# Share of Mg replaced by Zn required for a target volume per atom in NaMgAs (P4/nmm)

For NaMgAs (P4/nmm), the share of Mg replaced by Zn is sought at which the volume per atom equals 20.60 Å³ to within 0.10 Å³. The runs are done with PET-OMAD-S in UPET 0.3.1. The available settings are limited to 0, 25, 50, 75 and 100 %.

At 0 %, the first result is 22.78 Å³.
The starting setting lay at the limit of the range, and its value exceeded the target. All remaining candidates lay on one side of it. 25 % was tried next and gave 22.05 Å³.
A straight line through the last two runs reaches the target at about 75 %. The nearest available setting, 75 %, gives 20.63 Å³.
The value is close enough to the target, so no further run is needed. The search took three runs.